**Finding the right pressure for the lattice parameter a of BN (wurtzite)**

The goal is to find the pressure at which the lattice parameter a of BN (wurtzite) comes to 2.5211 Å, give or take 0.0010 Å. The tool for this is PBEsol, run in VASP 6.6.1. The calculations could be run only at 0, 2.5, 5, 7.5 and 10 GPa.

A first run at 0 GPa returns 2.5425 Å. The result is too high. Basic physics says that pressure usually shortens the lattice parameters. This makes 5 GPa the sensible next setting. It returns 2.5317 Å. By a linear estimate, the target lies near 9.9 GPa. The next run uses the closest setting, 10 GPa. It returns 2.5215 Å. It lies within the tolerance of the target. No further run is needed.